Question: at what strain along [001] under uniaxial stress is the mean nearest-neighbour distance of Nb2O5 (C2/m) equal to 1.8628 Å, within 0.0010 Å? Method: PBEsol calculations with Quantum ESPRESSO 7.5. The choice is limited to -1.2, 0, +1.2 and +2.4 %, the only settings at which runs can be made.

We start at 0 % and get 1.8602 Å. This is below the target, but one point does not give a direction. A second run at +2.4 % gives 1.8525 Å.

A straight line through the last two runs reaches the target at about -0.8 %. The nearest available setting is -1.2 %, which gives 1.8650 Å. The target of 1.8628 Å lies between the results for -1.2 % and 0 %, yet both miss the tolerance. We therefore report -1.2 %, the closer one, with 1.8650 Å. Drawing a line between the two results, we would reach the target near -0.6 %.